Here the question is which of 11 crystals with the spinel structure that contain oxygen has a net spin moment per atom of 0.71 μB, within 0.03 μB. To answer it, I calculate the net spin moment per atom with r2SCAN in VASP, one crystal at a time. For each candidate, the mean nearest-neighbour distance is known from earlier calculations and is given here.

```
candidate  mean nearest-neighbour distance (Å)
LiMn2O4                                  1.924
ZnCu2O4                                  1.960
MgTi2O4                                  1.979
MnNi2O4                                  1.918
GeFe2O4                                  1.877
GeNi2O4                                  1.862
Al2CuO4                                  1.914
Co2GeO4                                  1.864
MnCr2O4                                  2.003
FeRh2O4                                  2.003
MnFe2O4                                  1.985
```

I choose the next candidate using a trend from earlier results: in crystals with the spinel structure that contain oxygen, a larger mean nearest-neighbour distance mostly comes with a smaller net spin moment per atom.

I begin the search with ZnCu2O4 and obtain a net spin moment per atom of 0.57 μB. To bring the value up, I go to a crystal with a smaller mean nearest-neighbour distance: LiMn2O4 (1.924 Å). It gives 0.71 μB. This crystal meets the requirement, so no further candidates need to be checked.